## Search among films that contain caesium for a target minimum direct gap

Calculations with LDA in VASP 6.6.1 are run on 8 films that contain caesium, one after the other, until one has a minimum direct gap of 4.561 eV within 0.100 eV. The table below lists the mean nearest-neighbour distance of each candidate from earlier calculations.

| candidate | crystal structure | film | mean nearest-neighbour distance (Å) |
|---|---|---|---|
| CsPbBr3(010) | Pnma | 9.0 Å | 2.932 |
| Cs2ICl(10-10) | R-3m | 10.1 Å | 3.346 |
| CsTl2Cl3(110) | – | 8 Å, Tl at the surface | 3.260 |
| CsRb2Cl3(110) | – | 8 Å, Rb at the surface | 3.332 |
| CsICl2(11-20) | R-3m | 12.0 Å | 2.762 |
| CsAg2Cl3(110) | – | 8 Å, Ag at the surface | 2.972 |
| CsCl(110) | CsCl type | 14.0 Å | 3.411 |
| CsSc3Au2Te6(110) | C2/m | 8.0 Å | 2.781 |

The choice is guided by earlier results for films that contain caesium. In these, the minimum direct gap is mostly larger where the mean nearest-neighbour distance is larger.

A first calculation on CsICl2(11-20) gives 2.293 eV. The value is below the target, so we pick a larger mean nearest-neighbour distance. CsTl2Cl3(110) has 3.260 Å and gives 2.587 eV. The result falls short of the target. We move to CsCl(110), with a larger mean nearest-neighbour distance of 3.411 Å, and get 4.559 eV. This crystal is the one that was looked for.